Finding the strain along [110] under uniaxial stress that gives La3Ti2N3O4 (I-4m2) a chosen volume per atom

We want to know at which strain along [110] under uniaxial stress the volume per atom of La3Ti2N3O4 (I-4m2) comes to 13.58 Å³, allowing a deviation of 0.01 Å³. Calculations with MACE-MPA-0 in MACE 0.3.16 give the answer. Calculations are available at -2, -1, 0, +1 and +2 % and at no other settings.

As a starting point, we take −1 %. The result is 13.39 Å³. At this point the value is too low. It is known that stretching a crystal usually gives it more volume, so the search moves to +1 %. The result there is 13.51 Å³. A straight line through the last two runs reaches the target at about +2.2 %. The nearest available setting is +2 %, which gives 13.58 Å³. This meets the tolerance, and the search finishes.